Selection among films that contain scandium by ionisation energy

Candidates are calculated one after another until one has an ionisation energy of 5.67 eV, within 0.10 eV. The pool holds 12 films that contain scandium. The method is PBEsol in Quantum ESPRESSO. The band gap of every candidate is known from earlier calculations. It is listed below.

| candidate | crystal structure | film | band gap (eV) |
|---|---|---|---|
| Sc2AlN3(10-10) | P-3m1 | 5.3 Å | 1.7 |
| Y2Sc2InN5(010) | Immm | 9.3 Å | 0.7 |
| Y2ScInN4(11-20) | R-3m | 6.7 Å | 1.0 |
| Sc5GaN6(010) | C2/m | 14.1 Å | 0.4 |
| ScAlN2(11-20) | P3m1 | 10.0 Å | 2.2 |
| Sc3AlInN5(010) | Imm2 | 4.5 Å | 1.1 |
| Sc2Si2O7(110) | C2/m | 15.2 Å | 4.1 |
| Sc2AlIn2N5(010) | Imm2 | 4.5 Å | 1.0 |
| ScAlMgO4(11-20) | R3m | 8.1 Å | 3.7 |
| Sc5Al3B2N10(11-20) | – | 8 Å, B at the surface | 0.7 |
| Sr2ScVO6(100) | I4/m | 11.1 Å | 1.7 |
| Sc2Al3Ga5N10(11-20) | – | 8 Å, Sc at the surface | 2.1 |

For films that contain scandium, the band gap and the ionisation energy tend to rise together. A larger band gap usually means a higher ionisation energy. The search uses this pattern.

The first candidate is Sc3AlInN5(010). Its ionisation energy comes out as 4.01 eV. This is below the target. The next candidate should have a larger band gap. The choice is ScAlN2(11-20) (2.2 eV), which gives 4.32 eV. The value is too low. The search moves to a larger band gap. For ScAlMgO4(11-20), with 3.7 eV, the result is 5.69 eV. The crystal matches the target within the tolerance. No further candidates are needed.